## Worked example: the pressure at which SnPb (I-4m2) reaches a given density

Here the pressure is varied until the density of SnPb (I-4m2) lies within 0.04 g/cm³ of 8.97 g/cm³. Every run uses PBE and the program VASP. The settings at which a run can be made are 0, 1, 2 and 4 GPa, and none besides.

At 0 GPa the calculation gives 8.75 g/cm³.

It is known that pressure raises the density. With the present result too low, that points us towards 1 GPa, and the calculation there gives 8.95 g/cm³. We are within the tolerance, so the search is complete.